At which pressure the mean nearest-neighbour distance of TaCuAg2Te4 (P-42m) comes to 2.58 Å, within 0.01 Å, is settled here by calculations with SevenNet-l3i5 in SevenNet. Only the settings 0, 1.5, 3 and 6 GPa were available for the runs.

With 0 GPa as the first setting, the result is 2.66 Å. It is known that pressure usually brings the atoms closer together. With the present value too high, the next run therefore uses 3 GPa, which yields 2.61 Å. The last two runs, joined by a straight line, place the target at about 4.8 GPa. At 6 GPa, the nearest setting to that, the result is 2.58 Å. Here the tolerance is met, and the search stops after three runs in total.